Problem: which of 12 crystals of three elements has a bulk modulus of 38.3 GPa, within 4.0 GPa? I calculate the bulk modulus with SevenNet-l3i5+D3(BJ) in SevenNet, one candidate at a time.

I start from the mean nearest-neighbour distances found in earlier calculations, listed here for each candidate.

| candidate | mean nearest-neighbour distance (Å) |
|---|---|
| YTaBr8 (P2) | 2.557 |
| ZnHg5S6 (Pm) | 2.480 |
| Mg2PBr (R3m) | 2.469 |
| BNO4 (I-4) | 1.394 |
| ZrHf2S6 (C2/m) | 2.540 |
| Ge2SnO6 (C2) | 1.783 |
| MgZnF4 (I4_1md) | 2.009 |
| AlInP2 (I-42d) | 2.414 |
| Zr2HfSe6 (C2/m) | 2.680 |
| Sn2I3Br (P3m1) | 3.118 |
| TiPbBr6 (P312) | 2.593 |
| Ga3InN4 (P-43m) | 1.995 |

I choose using a trend from earlier results for crystals of three elements: where the mean nearest-neighbour distance is larger, the bulk modulus is mostly lower.

For ZnHg5S6, my first candidate, I obtain 57.6 GPa.

The value is too high, so the next candidate is Zr2HfSe6, with a larger mean nearest-neighbour distance of 2.680 Å. It yields 38.0 GPa.

The result is within the tolerance, so this is the crystal I wanted.